The aim here is to find the pressure at which the mean nearest-neighbour distance of VPb2BiO6 (P4/mmm) reaches 2.0953 Å, within 0.0020 Å. Calculations with PBEsol in the unnamed plane-wave code provide the answer. Runs are available at 0, 3, 6 and 12 GPa and at no other settings.

Starting at 3 GPa, the calculation returns 2.1052 Å. So far the result is too high. Physics offers a guide here: pressure usually brings the atoms closer together. Following that hint, the next run uses 12 GPa and yields 2.0786 Å. A straight line through the last two runs reaches the target at about 6.3 GPa. The nearest available setting is 6 GPa, which gives 2.0953 Å. The result sits close enough to the target to count as a hit, and the search finishes after three runs.